I am searching for the strain along [0001] under uniaxial stress that brings the mean nearest-neighbour distance of FeB2 (P6/mmm) to 1.901 Å, within 0.001 Å. Each run is a PBEsol calculation in VASP 6.6.1. My runs have to be done at one of -2.4, -1.2, 0, +1.2 and +2.4 %.

Starting at +2.4 %, I get 1.896 Å. My starting point was already at the end of the range, and the result there was too low. That leaves only one direction to go, so the next run was +1.2 %, which gave 1.898 Å.

Closer, but not there yet. Going further in the same direction, 0 % gives 1.900 Å. That matches 1.901 Å within tolerance. Done.